### Pressure as a route to a target change in volume per atom in LaAs (rock salt)

Calculations with PBEsol in GPAW are used to find at which pressure the change in volume per atom of LaAs (rock salt) comes to -1.8 %, within 0.3 %. Runs could be performed at 1, 2, 3 and 4 GPa and at no other settings.

To begin with, a run at 4 GPa gives -4.9 %.

With the first run placed at the extreme end of the range and its result too low, the search could only move in one direction. 3 GPa was therefore tried next, giving -3.8 %.

Drawing a straight line through the last two results puts the target near 1.2 GPa, so the next run is at 1 GPa, the closest setting available. It gives -1.3 %.

With the target bracketed by the runs at 1 GPa and 3 GPa, the next choice is 2 GPa. It gives -2.6 %.

In the end, none of the available settings is suitable. The target of -1.8 % sits between the results of 1 GPa and 2 GPa, neither of which is close enough. The best available is 1 GPa, at -1.3 %, while linear interpolation points to about 1.4 GPa.